Finding the thickness of a film with (010) faces that gives TaWSi4 (Cmmm) the mean nearest-neighbour distance we want

For TaWSi4 (Cmmm), we look for the thickness of a film with (010) faces that brings the mean nearest-neighbour distance to 2.584 Å, within 0.001 Å. Each run uses SevenNet-0 in SevenNet 0.13.0. We can only run calculations at 4, 8, 12 and 15.9 Å, so those are the settings we have to work with.

At 8 Å, our first calculation gives 2.590 Å. We need a lower value but can't tell the direction from one run, so we check 12 Å. It gives 2.593 Å. That moves the value the wrong way, so we try 4 Å on the opposite side and get 2.584 Å. That falls inside the tolerance around the target, and we are done after three runs.